The aim of this search is to find which of 11 crystals that contain calcium has a band gap of 1.1 eV, within 0.1 eV. The band gap is calculated with vdW-DF-C09 in SIESTA 5.4.2 for one candidate at a time.

The formation energy of each candidate, known from earlier calculations, is listed in the table below.

| candidate | structure | formation energy (eV/atom) |
|---|---|---|
| Ca3SiO | Pm-3m | -1.716 |
| Ca2ZnWO6 | P2_1/c | -2.890 |
| Ca3V2O8 | C2/m | -3.136 |
| CaPb3Se4 | Pm-3m | -1.009 |
| Ca3SbAs | Pm-3m | -0.989 |
| Sr4Ca4GeSn3 | Pm | -0.796 |
| CaPbF6 | Fm-3m | -2.785 |
| CaCo2O6 | P-31m | -1.565 |
| Ca2SO | P4/mmm | -2.636 |
| Ca3PbSe4 | Pm-3m | -1.808 |
| CaGe4S5 | I4/mmm | -0.931 |

For crystals that contain calcium, it is known from earlier results that the formation energy and the band gap mostly move in opposite directions: those with a higher formation energy tend to have a smaller band gap. This served as a guide in choosing.

The first candidate is Sr4Ca4GeSn3, and its band gap comes out as 0.3 eV.

With the result too low, CaCo2O6 is chosen next for its lower formation energy of -1.565 eV/atom. It gives 0.0 eV.

The calculation for CaCo2O6 departs from the expected trend and moves away from the target. This indicates that other factors besides the formation energy play a part. The search continues with the remaining candidates. With the result too low, Ca2SO is chosen next for its lower formation energy of -2.636 eV/atom. It gives 2.2 eV.

The value exceeds the target, and the search therefore moves to a higher formation energy. For Ca3PbSe4, with a formation energy of -1.808 eV/atom, the result is 1.2 eV.

With this result the search is complete: this crystal is the one that was looked for, and it took four runs to find it.